### Search over the uniaxial strain along x for a desired volume per atom of BN (wurtzite)

The target is a volume per atom of 6.16 Å³ for BN (wurtzite), to within 0.01 Å³. Runs with PBE in the unnamed code at different values of the uniaxial strain along x are used to locate it. The calculations are restricted to the following settings: 0, +0.6, +1.2, +1.8, +2.4 and +3 %.

Starting at +1.8 %, we obtain 6.08 Å³. With the value too low, the choice of the next setting follows from the fact that stretching a crystal usually gives it more volume. Accordingly, +3 % is tried next, and it yields 6.15 Å³. This is within the tolerance of the target, so the search ends here.